Identifying a crystal among crystals of space group Pm with a required maximum zone-centre phonon frequency without LO shift

Which of 14 crystals of space group Pm has a maximum zone-centre phonon frequency without LO shift of 193.6 cm⁻¹, within 30.0 cm⁻¹? The maximum zone-centre phonon frequency without LO shift is calculated for one candidate at a time with PET-OMAD-S in UPET 0.3.1.

Previous calculations give the following volumes per atom for the candidates.

| candidate | volume per atom (Å³) |
|---|---|
| Ta4Ge3C | 15.83 |
| TaSbO5 | 13.81 |
| BaCaSb4 | 30.77 |
| AlSb3As3P | 23.03 |
| YSc2AlN4 | 13.36 |
| ZrHf3Si4 | 16.86 |
| SbAs3 | 23.09 |
| Si3Ge2SnC2 | 15.72 |
| HfTa3Si4 | 15.42 |
| Zn2Pb2Te3S | 29.07 |
| Hf5Pt3Si8 | 15.85 |
| SiGe5P8 | 22.05 |
| Al6Sb5As | 28.01 |
| Cu3PS4 | 17.05 |

Among crystals of space group Pm, a larger volume per atom has in earlier results mostly gone together with a lower maximum zone-centre phonon frequency without LO shift. The search makes use of this tendency.

The search starts with Ta4Ge3C, and the result is 626.4 cm⁻¹.

The last value being too high, Zn2Pb2Te3S follows, with a larger volume per atom of 29.07 Å³. It returns 258.6 cm⁻¹.

Being too high, the last result points to a larger volume per atom. BaCaSb4, with 30.77 Å³, is calculated next and gives 187.4 cm⁻¹.

This is the crystal that was sought, and the search ends here.